For VPb2Se2ClO8 (P2_1), the pressure is adjusted until the volume per atom comes to 14.409 Å³, within 0.070 Å³. The volume per atom is calculated with PBEsol in VASP 6.6.1. Runs are available only at 0, 2, 4 and 6 GPa.

Run one is at 0 GPa and gives 15.494 Å³. So far the result is too high. Because pressure lowers the volume per atom, the search moved to 4 GPa. That run gave 14.446 Å³. This value lies close enough to the target of 14.409 Å³. The search is complete.